Step by step: reaching a chosen net spin moment per atom in BaSrRu2O6 (Imm2) by changing the pressure

We want to find the pressure at which BaSrRu2O6 (Imm2) has a net spin moment per atom of 0.340 μB, allowing 0.005 μB either way. Each run is a calculation with rev-vdW-DF2 in VASP. The geometry of each crystal comes from an earlier relaxation with PBEsol, a separate method. Runs are available at 0, 5, 10 and 20 GPa and at no other settings.

Starting at 10 GPa, the calculation returns 0.307 μB. The value is below the target, but a single run does not show the direction. A second run at 20 GPa gives 0.239 μB. A straight line through the last two runs reaches the target at about 5.1 GPa. The nearest available setting is 5 GPa, which gives 0.327 μB. We moved in the right direction, just not far enough. At 0 GPa we get 0.342 μB. This is within the tolerance of the target, so the search ends here after four runs.